**Screening crystals that contain silicon by density**

We looked for a crystal among 9 crystals that contain silicon whose density is 8.7 g/cm³, within 0.2 g/cm³, calculating one candidate at a time using PET-OMat-S in UPET. We already know the mean atomic mass for all candidates, as shown below.

```
candidate	mean atomic mass (u)
FeCoSi2 (P2_1)	42.7
Ti2NiPtSi2 (P-4m2)	67.6
SiC3 (Imm2)	16.0
Ti3WSi8 (Amm2)	46.0
Zr2Ni2PtRuSi4 (C222)	70.8
CaNi2Si (P6_3/mmc)	46.4
Pd3PtSi3Ge (Cc)	83.9
Si2GeP4 (P2_1/m)	36.1
Si7Ge3Sn4 (Imm2)	63.5
```

Earlier data on crystals that contain silicon point the way here. Those with a higher mean atomic mass mostly show a higher density.

The first candidate is CaNi2Si, whose density comes out at 4.6 g/cm³. Too low, so we looked for a higher mean atomic mass. The choice is Pd3PtSi3Ge, whose mean atomic mass is 83.9 u, and the result is 9.0 g/cm³. The result lies above the target. We therefore moved to a lower mean atomic mass and tried Zr2Ni2PtRuSi4 (70.8 u), which gives 7.9 g/cm³. After three runs, the search stops without a match. Going by the results so far and the rule that guided the search, the crystal we want should have a mean atomic mass between 70.8 u and 83.9 u, but none of the candidates not yet computed falls in that range. The closest result came from Pd3PtSi3Ge, at 9.0 g/cm³.